## Which of the films with (11-20) faces has the wanted ionisation energy

There are 12 films with (11-20) faces to choose from. The target is an ionisation energy of 5.058 eV, with a tolerance of 0.070 eV. The candidates are calculated one after another with PBE in SIESTA. Earlier calculations provide the band gap of all candidates. These values are listed below.

| candidate | crystal structure | film | band gap (eV) |
|---|---|---|---|
| BN(11-20) | wurtzite | 10.2 Å | 4.0 |
| In2CS(11-20) | R3m | 3.8 Å | 1.2 |
| YAlO3(11-20) | R-3c | 5.3 Å | 4.1 |
| Al5As2P3(11-20) | R3m | 4.0 Å | 2.2 |
| SiSnC2(11-20) | R3m | 6.7 Å | 0.4 |
| TiZnO3(11-20) | R3c | 5.1 Å | 2.8 |
| SiSn3(11-20) | R3m | 6.7 Å, H-capped | 1.1 |
| SnGeSiC(11-20) | R3m | 3.7 Å | 0.8 |
| NiAs2O6(11-20) | P-31m | 7.3 Å | 0.7 |
| MgZnTe2(11-20) | P3m1 | 11.2 Å | 2.3 |
| GaInSbAs(11-20) | P3m1 | 8.7 Å | 1.0 |
| In2TeC(11-20) | R3m | 6.0 Å | 0.3 |

The choice of candidate follows earlier results. For films with (11-20) faces, the band gap and the ionisation energy mostly rise together. The search begins with Al5As2P3(11-20). Its ionisation energy is 5.713 eV. This is too high. The next choice is In2CS(11-20), which has a smaller band gap of 1.2 eV. Its result is 5.013 eV. This crystal meets the target. No further candidates need to be checked.